**Setting the mean nearest-neighbour distance of MgSiP2 (I-42d) by adjustment of the biaxial strain in the (001) plane**

To find the biaxial strain in the (001) plane that brings the mean nearest-neighbour distance of MgSiP2 (I-42d) to 2.3297 Å within 0.0010 Å, a series of PBE calculations was run in VASP. Calculations are, however, available only at -1.5, 0, +1.5 and +3 %, so the answer must be drawn from these settings alone.

At +1.5 %, the calculation yields 2.3445 Å.

-1.5 % is the setting taken next. The reasoning is straightforward: the value is at present too high, and stretching a crystal usually moves its atoms apart. At -1.5 % the calculation gives 2.3303 Å.

With the target met to within the tolerance, nothing further is required.